**Which of the crystals that contain tantalum has the wanted density?**

Exercise: which of 11 crystals that contain tantalum has a density of 8.06 g/cm³, within 0.40 g/cm³? The density is calculated with PBE in the unnamed plane-wave code, one candidate at a time. The mean atomic mass is known in advance for each crystal. Here are the values.

```
candidate	mean atomic mass (u)
LaTa2CuO7 (I-4m2)	61.5
Ta4BC (I422)	124.4
TaW2MoN4 (P3m1)	87.6
Sr3LiTaO6 (R-3c)	49.7
TaAl10W (P312)	52.9
TaMo5N6 (Cm)	62.1
ZrTa3C4 (P2_1/m)	85.3
TaW6Mo (R-3m)	172.5
Y2TaSbO8 (Cm)	50.7
Ta2V2C3N (Fmm2)	64.2
TiTa (Cmmm)	114.4
```

Earlier results for crystals that contain tantalum show that those with a higher mean atomic mass mostly have a higher density. We use this to choose the next candidate. We start with ZrTa3C4. The result is 12.20 g/cm³. We are too high. A crystal with a lower mean atomic mass should help. Y2TaSbO8 has 50.7 u and gives 6.26 g/cm³. Draw a straight line through the last two points. It meets the target near a mean atomic mass of 61.2 u. The closest remaining candidate is LaTa2CuO7 (61.5 u). The result is 7.48 g/cm³. The last two results define a straight line. On it, the target falls at a mean atomic mass of about 66.6 u. Ta2V2C3N comes closest, with 64.2 u, and gives 10.31 g/cm³. The value is above the target. The next candidate should have a lower mean atomic mass. We take TaMo5N6, whose mean atomic mass is 62.1 u. The result is 9.99 g/cm³. After five runs, the search ends without a match for 8.06 g/cm³. The mean atomic mass we need lies between 61.5 u and 62.1 u. This follows from the results and the rule that guided the search. No untried candidate lies in that window. The closest value we found was 7.48 g/cm³, for LaTa2CuO7.